Finding the pressure that gives Al2GaBN4 (P3m1) a chosen mean nearest-neighbour distance

In this part I wanted to find out at which pressure the mean nearest-neighbour distance of Al2GaBN4 (P3m1) reaches 1.762 Å, within 0.001 Å. To answer this I ran calculations with PBEsol in VASP 6.6.1. My calculations are limited to the settings 0, 3, 6, 9 and 12 GPa.

I started at 0 GPa and got 1.772 Å. The value so far was too high. Since pressure usually brings the atoms closer together, I moved to 6 GPa, which gave 1.758 Å.

Using the last two runs for a linear estimate, I expected the target at roughly 4.3 GPa. At 3 GPa, the closest setting I had, the result was 1.764 Å. My search ended without a suitable setting. The target of 1.762 Å falls between the results of 3 GPa and 6 GPa, and since these are neighbours, there is nothing in between to try. The closest result is 1.764 Å, for 3 GPa. Interpolating linearly, I would expect the target at about 4.0 GPa.